**A worked example: share of Se replaced by S and the formation energy of Tl3AsSe3 (R3m)**

For Tl3AsSe3 (R3m), we look for the share of Se replaced by S that gives a formation energy of −0.4041 eV/atom (within 0.0010 eV/atom). Calculations with r2SCAN in VASP will tell us. Our choice is limited to 0, 33.3, 66.7 and 100 %. Any other setting is outside what we can compute.

We begin with a run at 0 %. It returns −0.3849 eV/atom. We started at the extreme setting. The value was too high. So we can only move in one direction, and 66.7 % comes next. It gives −0.3958 eV/atom. That step helped, but not enough. We take the next one in the same direction, to 100 %. It returns −0.4042 eV/atom. That meets the tolerance. No further runs are needed. An interpolation between runs puts exactly −0.4041 eV/atom at roughly 99.6 %.